Which of these 11 crystals of space group Pmm2 has a maximum zone-centre phonon frequency without LO shift of 731 cm⁻¹, within 20 cm⁻¹? I calculate the maximum zone-centre phonon frequency without LO shift one candidate at a time, with MACE-MPA-0 in MACE. Each candidate's mean nearest-neighbour distance, taken from earlier calculations, is shown below.

\begin{tabular}{lr}
\hline
candidate & mean nearest-neighbour distance (Å) \\
\hline
Ba10Al10InSn & 3.19 \\
NbPb2SbO6 & 2.06 \\
CsGaSeO & 2.32 \\
Ca2Ag2SbAs & 2.82 \\
Ta2SiC & 2.36 \\
ZrTiCr2N4 & 2.07 \\
Sr2ZrSnO6 & 2.20 \\
LiHf2InO6 & 2.01 \\
NbMoN2 & 2.20 \\
In2CuAg & 2.83 \\
CuRu3 & 2.61 \\
\hline
\end{tabular}

I rely on a trend seen in earlier results for crystals of space group Pmm2: a larger mean nearest-neighbour distance usually means a lower maximum zone-centre phonon frequency without LO shift.

First candidate: Ba10Al10InSn. Result: 267 cm⁻¹. Below target. The next choice is CsGaSeO, with a smaller mean nearest-neighbour distance of 2.32 Å, giving 384 cm⁻¹. Too low a result was obtained, and the next candidate, LiHf2InO6, was picked for its smaller mean nearest-neighbour distance of 2.01 Å. Its result is 740 cm⁻¹. This crystal fits, which ends the search.